Which pressure gives NbC (rock salt) a lattice parameter a of 4.421 Å, to within 0.001 Å? We find out by calculating with PBEsol in Quantum ESPRESSO. We can only run calculations at 0, 2, 4 and 6 GPa, so those are the settings we have to work with.

Our first try is at 0 GPa, and it comes out at 4.447 Å. Right now we are too high. Here the physics helps: pressure usually shortens the lattice parameters. That points us to 2 GPa, which gives 4.438 Å. The linear estimate from the last two runs puts the target at about 5.8 GPa. So we go to 6 GPa, the nearest setting we have, which gives 4.421 Å. We are within the tolerance now, so we can stop. In total it takes three runs.